Target: a volume per atom of 26.2 Å³, within 0.6 Å³, among 13 crystals of space group Pnma. Candidates were calculated one by one with PET-OMat-S+D3(BJ) in UPET. The candidates with their known mean atomic mass:

```
candidate,mean atomic mass (u)
HgS,116.3
LiVPO5,21.1
As2Se3,77.4
Li3PO4,14.5
SrZrO3,45.4
TaCuS3,68.1
HgO,108.3
HgSe,139.8
LaScO3,46.4
TaVO5,44.6
H4CSN2,9.5
CdSnO3,55.8
LuCrO3,55.0
```

The choice is guided by earlier results for crystals of space group Pnma: in these, a higher mean atomic mass usually comes with a larger volume per atom. Starting with SrZrO3, we obtain 13.9 Å³. That is too low, so next is a crystal with a higher mean atomic mass: HgSe, at 139.8 u. It gives 26.4 Å³. This crystal matches the target of 26.2 Å³, and the search stops.